**Which biaxial strain in the (10-10) plane gives Mg2Zn2SeS3 (P3m1) the wanted minimum direct gap**

Using SIESTA with BLYP+D3, we vary the biaxial strain in the (10-10) plane for Mg2Zn2SeS3 (P3m1) until its minimum direct gap comes to 2.07 eV, within 0.02 eV. Calculations can be done at 0, +0.8, +1.6 and +2.4 % only, which sets the resolution of the answer.

At +1.6 %, the first result is 1.96 eV. This is too low, and one run does not show which way to go. A second run at 0 % gives 2.18 eV. Drawing a straight line through the last two points gives about +0.80 %. The nearest setting we can use, +0.8 %, yields 2.08 eV. With this, the target is met and the search is complete.